Pressure as a control on the density of AlGaBN3 (P3m1)

Using PBEsol in the unnamed code, we look for the pressure that brings the density of AlGaBN3 (P3m1) to 4.61 g/cm³, within 0.01 g/cm³. Here the calculation accepts only a few settings, namely 0, 2.5, 5, 7.5 and 10 GPa.

We begin at 0 GPa, which gives 4.47 g/cm³. So far the result is too low. We know that pressure raises the density. This points us to 5 GPa, and the run there gives 4.57 g/cm³. If we draw a straight line through the last two results, it hits the target near 7.0 GPa. At 7.5 GPa, the nearest setting, we obtain 4.61 g/cm³. The run at 7.5 GPa yields 4.61 g/cm³ and so meets the target of 4.61 g/cm³.